# Locating a specified minimum direct gap among crystals that contain silicon

This memo records a search among 12 crystals that contain silicon for a minimum direct gap of 7.982 eV within 0.300 eV, calculating one candidate at a time with G0W0@PBEsol in VASP. Structures: relaxed in advance with PBEsol, not with the method used for these values. Known mean atomic mass for all candidates:

\begin{tabular}{lrr}
\hline
candidate & structure & mean atomic mass (u) \\
\hline
SiO2 & rutile & 20.0 \\
TiSiO4 & F-43m & 23.3 \\
SiGe & R-3m & 50.4 \\
SiO2 & Fd-3m & 20.0 \\
MgSiN2 & R3m & 20.1 \\
Si2GeSnO8 & Cmm2 & 31.3 \\
TiPdSi & half-Heusler & 60.8 \\
ZrPdSi & half-Heusler & 75.2 \\
SiO2 & I-42d & 20.0 \\
Si5SnC6 & P3m1 & 27.6 \\
SiGe & Pmma & 50.4 \\
Si3GeO8 & Pmmm & 23.7 \\
\hline
\end{tabular}

Among crystals that contain silicon, mean atomic mass and minimum direct gap mostly move in opposite directions in earlier results: a higher mean atomic mass goes with a smaller minimum direct gap. The search uses this.

The search starts with TiPdSi, which gives 2.006 eV. The last value is too low. Moving to a lower mean atomic mass, the next candidate is TiSiO4, with 23.3 u. It gives 7.303 eV. To raise the value, a crystal with a lower mean atomic mass is taken: SiO2 (rutile), at 20.0 u. Its result is 8.180 eV. This is the crystal sought, and the search ends.